Finding the thickness of a film with (010) faces that gives PbO2 (Pbcn) a chosen ionisation energy

The ionisation energy of PbO2 (Pbcn) is to reach 8.715 eV within 0.005 eV. The thickness of a film with (010) faces needed is found by calculations with HSE12s in VASP. Crystal structures relaxed with r2SCAN before these calculations. The available settings are limited to 5.9, 8.9, 11.9 and 14.8 Å.

At 14.8 Å the value is 8.696 eV. Since the first run, at an extreme setting, fell short, the remaining candidates all lie on one side. 8.9 Å gives 8.786 eV.

The target lies between the results at 8.9 Å and 14.8 Å, so next 11.9 Å: 8.714 eV. The search is complete after three runs, as this result lies within tolerance.